Which of 11 crystals that contain calcium has an elastic constant C12 of 72.40 GPa, within 3.00 GPa? The elastic constant C12 is calculated for one candidate at a time, with PBE in CP2K.

Earlier calculations give the volume per atom of each candidate. The table lists them.

```
candidate                  volume per atom (Å³)
Ca3GeAs (Pm-3m)                            33.8
CaWO4 (I4_1/amd)                           15.5
CaC2 (I4/mmm)                              16.1
CaZrO3 (cubic perovskite)                  14.1
BaCaZn2Ge2 (P-6m2)                         25.7
Ca3BiN (Pm-3m)                             23.8
BaCaO2 (P-6m2)                             18.0
CaPd2 (cubic Laves)                        19.6
Ca2PbH6 (P-3m1)                            14.3
BaCa2AsP (P4mm)                            36.6
CaAs2O6 (P-31m)                            12.2
```

Earlier results for crystals that contain calcium show that a larger volume per atom mostly goes with a lower elastic constant C12. We use this to choose.

Start with BaCa2AsP. The result is 9.58 GPa.

This is too low, so we need a smaller volume per atom. BaCaO2 has 18.0 Å³. Its result is 67.68 GPa.

The last two results give a straight line. The target lies at a volume per atom of about 16.5 Å³. Of the candidates left, CaC2 is closest (16.1 Å³). It gives 27.08 GPa.

The rule of thumb did not hold for CaC2. Its result moved away from the target. The volume per atom is not all that counts. The search goes on. Since the result was too low, the next candidate needed a smaller volume per atom. I chose CaAs2O6, with 12.2 Å³, and got 102.07 GPa.

A linear estimate from the last two results gives a volume per atom of about 13.7 Å³. The closest remaining candidate is CaZrO3 (14.1 Å³). Its result is 70.43 GPa.

This is the crystal we were looking for.